For Ta3CN2 (Amm2), the aim is a density of states near the Fermi level of 0.35 states/eV per atom, within 0.01 states/eV per atom, and the quantity to be varied is the thickness of a film with (010) faces. The calculations were carried out at the PBE level in VASP. Calculations are, however, available only at 4.6, 9.2, 13.8 and 18.5 Å, so the answer must be drawn from these settings alone.

The calculation at 4.6 Å returns 1.06 states/eV per atom. 9.2 Å is taken next, because the first run, made at the outermost setting, returned a value that was too high and so left only one direction open. The value at 9.2 Å is 0.48 states/eV per atom. Continuing in the same direction to 13.8 Å, one obtains 0.37 states/eV per atom. The direction was correct and the distance insufficient. A run at 18.5 Å, further along, gives 0.35 states/eV per atom. As this is within the tolerance of the target, the search is complete, having required four runs in all.